The task: among 11 crystals that contain cadmium, find one with a density of 6.285 g/cm³, within 0.200 g/cm³. Each candidate is calculated in turn with PBEsol in Quantum ESPRESSO. Each candidate comes with a known mean atomic mass:

| candidate | mean atomic mass (u) |
|---|---|
| CdAg3 (P6_3/mmc) | 109.00 |
| Cd2AsBr (P-6m2) | 94.91 |
| Zn3CdSe2S2 (Cmm2) | 66.33 |
| CdPtTeSe (P4/mmm) | 128.52 |
| NaYCdN2 (P-4m2) | 50.46 |
| Sc2GaInCd2C4 (I-42m) | 54.73 |
| Mg3Zn2CdTe6 (Cm) | 90.14 |
| Cd4TeSeS2 (R3m) | 90.04 |
| Mn2CdSnO6 (P-3m1) | 43.70 |
| Cd4SiS6 (Cc) | 60.92 |
| MgCdHgS3 (P3m1) | 72.25 |

A rule from earlier results applies to crystals that contain cadmium. Those with a higher mean atomic mass mostly have a higher density. So the mean atomic mass guides the choice. Candidate one is Sc2GaInCd2C4. Its calculated density is 5.719 g/cm³. Too low. We move to a higher mean atomic mass and pick Cd4SiS6 (60.92 u). The result is 4.455 g/cm³. Cd4SiS6 did not follow the trend. Its result lies further from the target. Clearly mean atomic mass is only part of the picture. The search goes on. Since the value is below the target, a crystal with a higher mean atomic mass comes next. Cd4TeSeS2, whose mean atomic mass is 90.04 u, yields 5.362 g/cm³. Next comes a linear estimate: a mean atomic mass of about 119.67 u. That points to CdPtTeSe, whose mean atomic mass is 128.52 u. It gives 9.851 g/cm³. By a straight line through the last two points, the target needs a mean atomic mass near 97.95 u. Cd2AsBr is closest, at 94.91 u, and gives 6.410 g/cm³. This is close enough to 6.285 g/cm³. The answer is Cd2AsBr, with 6.410 g/cm³, after five runs.